For Ca (fcc), I searched for the pressure that gives a volume per atom of 37.1 Å³, within 0.4 Å³. The runs used LDA in CP2K. The runs are limited to 0, 1.5, 3 and 6 GPa.

The first run, at 0 GPa, gives 40.1 Å³. Right now the value is too high. Since pressure lowers the volume per atom, I moved to 1.5 GPa. The value there is 37.3 Å³. This hits the target: 1.5 GPa gives 37.3 Å³.